We look for the share of Sr replaced by Ba at which SrCl2 (fluorite) has a transverse speed of sound of 2.07 km/s, within 0.03 km/s. All runs use PET-OMAD-S in UPET 0.3.1. At present, runs can be done only at 0, 25, 50, 75 and 100 %.

Run 1 at 75 % gives 1.70 km/s.

Too low. One point gives no direction, so the second run is at 25 %, giving 1.99 km/s.

A straight line through the last two runs reaches the target at about 11 %. The nearest available setting, 0 %, gives 2.13 km/s.

No setting meets the target. 0 % and 25 % are neighbours and bracket 2.07 km/s, yet both miss the tolerance. Closest: 0 %, at 2.13 km/s. Linear interpolation places the target near 11 %.

The table lists every run above in the order it was made.

| share replaced (%) | transverse speed of sound (km/s) |
|---|---|
| 75 | 1.70 |
| 25 | 1.99 |
| 0 | 2.13 |